The task is to find the strain along [0001] under uniaxial stress at which the transverse strain of FeNi5 (P-3m1) reaches −0.27 %, within 0.05 %. PET-OMat-S calculations in UPET 0.3.1 provide the answer. The available runs cover -2.4, -1.2, +1.2 and +2.4 % and no settings in between.

A first calculation at −2.4 % returns 0.53 %.

The current result is too high, and a crystal that is stretched in one direction usually shrinks across it. The search therefore tries +1.2 % next and obtains −0.25 %.

That result meets the tolerance, and the search ends after two runs.